The density of crystals of space group R-3m and the search for a target value

Sought: a crystal among 13 crystals of space group R-3m with a density of 4.06 g/cm³, to within 0.20 g/cm³. Calculations use PBE+D3(BJ) in CP2K, one candidate after another.

The known mean atomic masses of the candidates are listed below.

```
candidate	mean atomic mass (u)
CsBiO2	93
LiBiO2	62
K5CuSb2	63
AgSbS2	73
RbBiO2	82
GaP	50
RbLaS2	72
CsAuF2	92
KBiO2	70
In2Te3	122
CdBr2	91
NaHF2	15
AgAsS2	62
```

Earlier results for crystals of space group R-3m show that those with a higher mean atomic mass mostly have a higher density, and this guides the choice.

Calculated first, CsBiO2 gives a density of 7.57 g/cm³. Too high, so the search moves to a lower mean atomic mass. GaP, at 50 u, gives 4.10 g/cm³. This crystal meets the target within the tolerance, which ends the search.